Matching a required maximum gap near the Fermi level among antimony-doped crystals

Here the task is to find, among 12 antimony-doped crystals, a crystal with a maximum gap near the Fermi level of 0.9 eV, within 0.1 eV. The maximum gap near the Fermi level is calculated in VASP with r2SCAN, candidate by candidate.

Previous calculations provide the distance to the site's neighbours for all candidates.

```
candidate,crystal structure,defect,mean distance to neighbours (Å)
SnO2,–,"Sb-doped, sheet, cell of 36 atoms",2.074
SiGeSn2O8,Cmmm,"Sb-doped, cell of 48 atoms",2.041
LiAsF6,R-3,"Sb-doped, cell of 32 atoms",1.890
La4Se3O4,Amm2,"Sb-doped, cell of 33 atoms",3.376
MgTiO3,R3c,"Sb-doped, cell of 40 atoms",2.000
CdAs2,I4_122,"Sb-doped, cell of 24 atoms",2.744
Hf3N4,I-43d,"Sb-doped, cell of 28 atoms",2.386
Ag3PS4,Pmn2_1,"Sb-doped, cell of 32 atoms",2.524
Zn2TeSe,R3m,"Sb-doped, cell of 28 atoms",2.930
Si7Ge,P-43m,"Sb-doped, cell of 32 atoms",2.572
AlAs,wurtzite,"Sb-doped, cell of 48 atoms",2.613
Mg2Hg2SeS3,Fmm2,"Sb-doped, cell of 32 atoms",2.740
```

For antimony-doped crystals, previous results indicate that the maximum gap near the Fermi level is mostly smaller where the distance to the site's neighbours is larger. The search uses this to select candidates.

The calculation for the first candidate, Sb-doped La4Se3O4, yields 0.3 eV. To raise the value, a crystal with a smaller distance to the site's neighbours is needed. Sb-doped Zn2TeSe, with 2.930 Å, gives 0.9 eV. It is thus the crystal that was looked for.